# Adjusting the strain along the line at right angles to a shortest lattice vector under uniaxial stress to obtain a given band gap in SnBiSbTe4 (single layer)

This section describes how I searched for the strain along the line at right angles to a shortest lattice vector under uniaxial stress at which the band gap of SnBiSbTe4 (single layer) equals 0.512 eV within 0.010 eV, with calculations at the PBE level in VASP. Only 0, +1, +2 and +3 % can be used as settings.

Starting at 0 %, I obtain 0.704 eV. First run: an extreme setting, and the value is too high. There is nothing further out in that direction, so the search moves the other way. +1 % gives 0.671 eV. The last step went in the right direction but not far enough, so I continued to +2 %. It gives 0.579 eV. Drawing a straight line through the two most recent results puts the target at roughly +2.7 %. The nearest setting I can use is +3 %. It gives 0.509 eV. The value is within the tolerance, so the search was complete after four runs.